This search determines the pressure that brings the volume per atom of BAs (wurtzite) to 12.88 Å³ (tolerance 0.05 Å³). Each run is a PBEsol calculation in the unnamed code. Runs are available only at -2, -1, 0, 0.3, 0.7, 1.5, 3, 5, 7.5 and 10 GPa.

The search starts at 0 GPa, where the value is 13.53 Å³. The current value is too high, and pressure lowers the volume per atom. This points to 5 GPa as the next setting. It gives 13.09 Å³.

A straight line through the last two runs reaches the target at about 7.39 GPa. The nearest available setting, 7.5 GPa, gives 12.89 Å³. The value falls inside the tolerance, and the search ends here.